This section asks what biaxial strain in the (001) plane brings the volume per atom of AlSb (zinc blende) to 29.66 Å³. A tolerance of 0.04 Å³ applies, and the calculations use TPSS in VASP 6.6.1. No settings other than -0.8, 0, +0.8 and +1.6 % can be run.

At 0 %, the first calculation gives 29.91 Å³. The value so far is too high. It is known that stretching a crystal usually gives it more volume. The next run therefore uses -0.8 %, which gives 29.65 Å³. With this value the target is reached within the tolerance. The search is complete.